# Control of the lattice parameter a of Ga5In3As8 (Cm) by the share of In replaced by Al

The lattice parameter a of Ga5In3As8 (Cm) should reach 13.8670 Å, within 0.0200 Å. The share of In replaced by Al needed for this is found from MACE-MPA-0 calculations in MACE. Calculations are available only at the following settings: 0, 33.3, 66.7 and 100 %.

Starting at 33.3 %, the value comes out as 13.7234 Å.

A second run is needed to find the direction, since the value is too low. At 100 % it gives 13.4377 Å.

Since the last step went in the wrong direction, the search turns to 0 %, which gives 13.8645 Å.

With this value inside the tolerance, the search is complete after three runs.